The question was which of 9 crystals that contain silver had a maximum zone-centre phonon frequency without LO shift of 233 cm⁻¹, within 20 cm⁻¹. The maximum zone-centre phonon frequency without LO shift was calculated for one candidate at a time with SevenNet-0 in SevenNet.

The table below lists the volume per atom of the candidates, as obtained in earlier calculations.

```
candidate	structure	volume per atom (Å³)
CaAg2SiO4	I-42m	13.8
AlAg	WC type	17.0
NiAgRu2	P4mm	14.1
In2Ni3Ag	I4mm	16.3
Ag6BrClO2	P4/mmm	18.1
Cu3AgPt	R3m	14.2
Zr2AgSbO6	P4/mmm	14.0
CuAg2Sn	P2_1/m	17.8
AgAu2Bi	F-43m	21.1
```

In selecting candidates, I relied on the trend found earlier for crystals that contain silver: those with a larger volume per atom mostly showed a lower maximum zone-centre phonon frequency without LO shift.

Starting with Zr2AgSbO6, the maximum zone-centre phonon frequency without LO shift was found to be 734 cm⁻¹. The value exceeded the target, and CuAg2Sn, whose volume per atom of 17.8 Å³ was larger, was calculated next. It gave 165 cm⁻¹. From the last two results, a straight line suggested a volume per atom of about 17.3 Å³. Among those left, AlAg was nearest at 17.0 Å³, and its result was 247 cm⁻¹. With 247 cm⁻¹, AlAg met the target, and the search ended after three runs.